Among 14 crystals of space group R-3m that contain oxygen, I look for one whose density is 8.716 g/cm³ within 0.200 g/cm³. Each candidate gets its own LAK calculation in VASP 6.6.1. The candidates and their known mean atomic mass are as follows.

```
candidate  mean atomic mass (u)
RbLaO2                    64.09
MgZnO2                    30.42
HfGeO4                    52.52
GaAgO2                    52.40
BaMgC2O6                  28.17
CoAgO2                    49.70
LiInO2                    38.44
B6O                       11.55
WMoO6                     46.97
LiAlO2                    16.48
ZrSiO4                    30.55
CoPtO2                    71.50
Mo2As2O                   71.55
HfSnO4                    60.20
```

For crystals of space group R-3m that contain oxygen, earlier results link a higher mean atomic mass to a higher density in most cases. I pick candidates with this in mind. First I calculate LiAlO2 and get 3.396 g/cm³. The result is below the target. Next is HfSnO4, with a higher mean atomic mass of 60.20 u, which gives 9.098 g/cm³. Linear estimate from the last two runs: a mean atomic mass of about 57.27 u. Of those left, HfGeO4 (52.52 u) is nearest and gives 8.685 g/cm³. This crystal meets the target, and I end the search.